### Search among films with (10-10) faces that contain nitrogen for a target electron affinity

Sought: a crystal among 13 films with (10-10) faces that contain nitrogen whose electron affinity is 1.328 eV, within 0.100 eV. The electron affinity is obtained with PBE in GPAW, for one candidate at a time. The crystal structures had been relaxed with PBEsol before these calculations. Values of the band gap from earlier calculations are given below for all candidates.

| candidate | crystal structure | film | band gap (eV) |
|---|---|---|---|
| InN(10-10) | wurtzite | 12.3 Å | 0.213 |
| BN(10-10) | wurtzite | 6.6 Å | 4.466 |
| AlGa2N3(10-10) | – | 8 Å, Al at the surface | 1.873 |
| Sc2GaN3(10-10) | P-3m1 | 10.8 Å | 1.091 |
| Ga2InN3(10-10) | – | 8 Å, In at the surface | 0.348 |
| Ga3As2N(10-10) | – | 10 Å, N at the surface | 0.186 |
| Ga2BN3(10-10) | – | 8 Å, B at the surface | 2.143 |
| Sc2AlN3(10-10) | P-3m1 | 10.7 Å | 0.956 |
| AlN(10-10) | wurtzite | 16.2 Å | 2.830 |
| GaN(10-10) | – | 8 Å, Ga at the surface | 1.723 |
| Ga4InN5(10-10) | – | 14 Å, In at the surface | 0.600 |
| ScInN2(10-10) | R-3m | 3.8 Å | 0.445 |
| Li3N(10-10) | P6/mmm | 12.5 Å | 0.896 |

The choice was guided by earlier results for films with (10-10) faces that contain nitrogen, in which the electron affinity is mostly smaller where the band gap is larger.

1. The search begins with AlGa2N3(10-10), which gives 3.571 eV.
2. Since the value is too high, a candidate with a larger band gap is chosen. BN(10-10) (4.466 eV) gives 1.266 eV.

The target of 1.328 eV is matched within the tolerance by this crystal, and the search was closed after two runs.